To identify which of 12 crystals that contain titanium reaches a volume per atom of 15.174 Å³ within 0.300 Å³, the volume per atom is calculated candidate by candidate with PBEsol as implemented in GPAW 26.7.0.

The table below lists the known mean atomic mass of each candidate.

```
candidate           mean atomic mass (u)
TiNiO3 (R-3)                          31
TiAlIr (P3m1)                         89
Cs2TiF6 (P-3m1)                       48
Ti2NiCN2 (P3m1)                       32
TiRuCN (P3m1)                         44
Ti2MnIr (P4/mmm)                      86
TiCrCuTe4 (Ima2)                      96
Hf4TiC5 (C2/m)                        82
Ti3NbSi2Ge2 (Pmmm)                    55
Ti2Nb3VN6 (P3m1)                      42
TiNb (I4_1/amd)                       70
HfTiN2 (Pmmn)                         64
```

Among crystals that contain titanium, a higher mean atomic mass has been found in earlier results to go mostly with a larger volume per atom, and the selection was guided accordingly. Calculation of Hf4TiC5 as the first candidate yields 11.873 Å³. The result lies below the target. Accordingly, TiCrCuTe4, whose mean atomic mass of 96 u is higher, is calculated next and gives 24.415 Å³. A linear estimate from the two most recent results suggests a mean atomic mass of roughly 86 u. The closest candidate left is Ti2MnIr, at 86 u, which yields 13.582 Å³. From a straight line through the last two points, the target is expected near a mean atomic mass of 87 u. Among those remaining, TiAlIr (89 u) is nearest, and its calculation gives 14.931 Å³. This crystal is therefore the one that was sought, and the search was concluded after four runs.